We have 11 crystals that contain gold and want one with a mean nearest-neighbour distance of 2.6822 Å, give or take 0.0200 Å. The mean nearest-neighbour distance is obtained from PET-OMat-S calculations in UPET 0.3.1, for one candidate after another.

As a guide, the following table lists the mean atomic mass of each candidate, which is known beforehand.

```
candidate   structure  mean atomic mass (u)
LiAu3      Cu3Au type                149.46
CsLi2AuS2        C2/m                 67.98
Ag2AuAsS4       P-42m                 76.98
Ni3Au3Sn2        Pmm2                125.55
AuPd3Sn2        P-3m1                125.61
CuAuPdSn         P3m1                121.41
Al3Au      Cu3Au type                 69.48
Au4SiPbP4        Amm2                114.71
Sr2Au2BiP        Amm2                134.86
AgAu            Fd-3m                152.42
Li3Au5           P3m1                125.71
```

In earlier results for crystals that contain gold, candidates with a higher mean atomic mass have mostly had a larger mean nearest-neighbour distance, which points the search in a useful direction.

For the first candidate, CuAuPdSn, the calculation gives 2.5720 Å. The value is below the target, so we turn to a crystal with a higher mean atomic mass. For Sr2Au2BiP, at 134.86 u, the result is 2.9086 Å. From a straight line through the last two results, the target should lie at a mean atomic mass of about 125.81 u. Among the remaining crystals, Li3Au5 is closest with 125.71 u. Its result is 2.7364 Å. A linear estimate based on the last two results suggests a mean atomic mass of about 122.83 u. We therefore calculate Ni3Au3Sn2, whose mean atomic mass of 125.55 u is the nearest remaining, and find 2.6869 Å. That matches 2.6822 Å within the tolerance, so this crystal is the one sought, found after four runs.